**Crystals of space group P-4m2 that contain tellurium screened for a target band gap**

Among 9 crystals of space group P-4m2 that contain tellurium, the task is to find one with a band gap of 0.52 eV, within 0.06 eV. The band gap is calculated with PBE in FLEUR, one candidate at a time. The structures used here come from an earlier relaxation with PBEsol. The following table gives the mean atomic mass of every candidate. These values are known beforehand.

```
candidate  mean atomic mass (u)
Cd4Te3Se                 113.93
Zn4TeS3                   60.66
Be4Te3Se                  62.23
Mg2TeS                    52.07
MgZnTe2                   86.22
Ca4Te3Se                  77.76
Mg4Te3Se                  69.87
NaZnCuTe2                 81.42
Zn4Te3Se                  90.41
```

In earlier results for crystals of space group P-4m2 that contain tellurium, the mean atomic mass and the band gap mostly move in opposite directions, so that a higher mean atomic mass tends to mean a smaller band gap. The candidates are picked with this in mind. First, Zn4TeS3 is calculated, giving 1.17 eV. Since the value is too high, the next choice is NaZnCuTe2, with a higher mean atomic mass of 81.42 u. The result is 0.51 eV. That value is close enough to 0.52 eV, so this crystal is the one sought, found after two runs.